This search fixes the pressure for which MgZnO2 (P-4m2) reaches a volume per atom of 10.946 Å³, give or take 0.040 Å³. Calculations: PBEsol, VASP. The setup allows runs at 0, 4, 8 and 12 GPa and at no other settings.

First run at 0 GPa: 11.847 Å³. The value so far is too high. Since pressure lowers the volume per atom, the next run moves to 8 GPa, which gives 11.225 Å³. Drawing a straight line through the last two points puts the target near 11.6 GPa. At 12 GPa, the nearest option, we obtain 10.961 Å³. That lies close enough to 10.946 Å³, and the search ends after three runs.